The question addressed here is at which pressure the mean nearest-neighbour distance of TiSi2 (Fddd) comes to 2.4892 Å, allowing a deviation of 0.0020 Å. Calculations with PBEsol, run in VASP, are used to answer it. Calculations in this data set can be run only at 0, 4, 8 and 12 GPa, and no intermediate settings are available.

A first calculation at 12 GPa returns 2.4745 Å. The value so far was too low, and since pressure usually brings the atoms closer together, the search moved to 4 GPa, which gave 2.5057 Å. From a straight line through the previous two points, the target should lie at about 8.2 GPa. The run at 8 GPa, the closest setting available, returns 2.4895 Å. This is within the tolerance of the target, so the search ended here after three runs.

The following table records each of the runs described above, kept in the order in which they were made.

```
pressure (GPa)  mean nearest-neighbour distance (Å)
12                                           2.4745
4                                            2.5057
8                                            2.4895
```